# Screening of films with (11-20) faces that contain sulfur for minimum direct gap

The objective is to find, among 12 films with (11-20) faces that contain sulfur, a crystal whose minimum direct gap is 3.00 eV within 0.07 eV. Each candidate is calculated separately with PBEsol in Quantum ESPRESSO. The candidates and their mean nearest-neighbour distance, as obtained in earlier calculations, are listed in the table below.

```
candidate	crystal structure	film	mean nearest-neighbour distance (Å)
Zn3Cd2S5(11-20)	R3m	3.9 Å	2.28
Pb4SeS3(11-20)	R-3m	8.4 Å	2.74
Zn4HgS5(11-20)	R3m	3.8 Å	2.26
Zn2BeS3(11-20)	P3m1	7.3 Å	2.16
CaPbS2(11-20)	R-3m	8.1 Å	2.72
ZnPbS2(11-20)	R3m	5.8 Å	2.38
Zn3BeSeS3(11-20)	R3m	3.8 Å	2.17
Ba2SO(11-20)	R-3m	6.2 Å	2.70
Cd5TeSeS3(11-20)	R3m	8.5 Å	2.53
CdPb4Te4S(11-20)	R3m	8.8 Å	2.88
Cd5Te4S(11-20)	R3m	6.8 Å	2.69
MgPbSeS(11-20)	R3m	8.0 Å	2.55
```

Among films with (11-20) faces that contain sulfur, a larger mean nearest-neighbour distance has in earlier results mostly gone with a smaller minimum direct gap. The choice of candidates is guided accordingly.

For CaPbS2(11-20), the first candidate, the calculated minimum direct gap is 1.89 eV. The result lies below the target, so Zn3Cd2S5(11-20) is taken next because of its smaller mean nearest-neighbour distance of 2.28 Å. It gives 2.58 eV. To raise the result, the next crystal has a smaller mean nearest-neighbour distance: Zn2BeS3(11-20), at 2.16 Å. Its calculation gives 3.00 eV. This is the crystal that was sought, and the search ends.